For a set of 12 crystals of three elements, the task is to find one with a minimum direct gap of 0.930 eV, within 0.200 eV. Candidates are calculated one by one with LAK in VASP. Before these calculations, the structures were relaxed with a different method, PBEsol.

Each candidate's mean atomic mass is known in advance and is given in the following table.

```
candidate  structure  mean atomic mass (u)
GaIn4N5         R-3m                    60
LaAlO3          Imma                    43
Li7TaO6           R3                    23
TiSiO4         F-43m                    23
BaSeS3        P2_1/m                    62
HgAs2O6        P-31m                    50
TaNbO5            Pm                    51
In6AsP5         C222                    77
K3TaO8         I-42m                    36
TiCdAs2          R3m                    78
ZrTiO4         P-4m2                    34
ScAlN2          R-3m                    25
```

The choice was guided by earlier results for crystals of three elements, among which those with a higher mean atomic mass mostly have a smaller minimum direct gap.

ZrTiO4 is calculated first, with a result of 3.018 eV.

The result is above the target, so we choose a crystal with a higher mean atomic mass, namely BaSeS3 (62 u). It gives 1.477 eV.

A linear estimate from the last two results points to a mean atomic mass of about 72 u. The closest remaining candidate is In6AsP5, with 77 u, which gives 1.483 eV.

The result for In6AsP5 moved away from the target, against the rule of thumb, so the mean atomic mass is not all that counts. The search continues. Since the value is too high, the next candidate is TiCdAs2, with a higher mean atomic mass of 78 u. Its result is 1.013 eV.

This crystal meets the target within the tolerance, which ended the search after four runs.